Locating the share of I replaced by Br that yields the required density in CsRbSnI6 (F-43m)

Runs with PBEsol in VASP are used to determine the share of I replaced by Br at which CsRbSnI6 (F-43m) has a density of 4.401 g/cm³, within 0.010 g/cm³. Results can only be obtained for 0, 33.3, 66.7, 83.3 and 100 %.

A first run at 83.3 % yields 4.440 g/cm³. Too high, but with only one point the direction is unclear. A second run at 66.7 % gives 4.515 g/cm³.

The change was in the wrong direction. At 100 %, on the opposite side, the result is 4.406 g/cm³. The target is met at 100 %, where the value is 4.406 g/cm³. The search took three runs.